I want the thickness of a film with (110) faces at which RbKAu2 (Heusler) has a band gap of 0.486 eV, to within 0.030 eV. To find it, I run PBE calculations in GPAW. I can only carry out calculations at 5.8, 8.7, 11.6 and 14.5 Å and at no other setting.

I start at 8.7 Å, which gives 0.712 eV. The value is above the target. To learn which direction lowers it, I run a second point at 11.6 Å and get 0.676 eV.

Since the last step helped but did not reach the target, I go further, to 14.5 Å. The result is 0.470 eV. This is within the tolerance, so the search ends here after three runs.

I collect all of these runs in the following table, in the order in which I made them.

\begin{tabular}{lr}
\hline
thickness (Å) & band gap (eV) \\
\hline
8.7 & 0.712 \\
11.6 & 0.676 \\
14.5 & 0.470 \\
\hline
\end{tabular}